Goal: the pressure at which Ti2Ta3NbC6 (C2) has a lattice parameter a of 5.344 Å, within 0.005 Å. Calculations with MACE-MPA-0 in MACE. Runs are possible only at 0, 5, 10 and 20 GPa.

Start at 0 GPa, giving 5.439 Å. Value too high. Because pressure usually shortens the lattice parameters, the search moves to 10 GPa. Result: 5.387 Å. The last two points, joined by a straight line, give about 18.3 GPa. Closest available is 20 GPa, giving 5.342 Å. The target of 5.344 Å is met within tolerance, so the search stops here.